The volume per atom of BeCu (CsCl type) should come to 11.5 Å³, within 0.1 Å³. Runs with PET-OMAD-S in UPET 0.3.1 search for the share of Be replaced by Zn that gives it. Settings are limited to 0, 33.3, 66.7 and 100 %.

The first run, at 100 %, gives 12.3 Å³. Because the first run already sits at the end of the available range and its result is too high, the search continues on the one remaining side with 33.3 %, which yields 10.5 Å³. Drawing a straight line through the last two results puts the target near 70 %. The closest available setting is 66.7 %, which gives 11.5 Å³. That meets the target: at 66.7 %, the result is 11.5 Å³, after three runs.

In order of execution, the runs described above were:

```
share replaced (%)	volume per atom (Å³)
100	12.3
33.3	10.5
66.7	11.5
```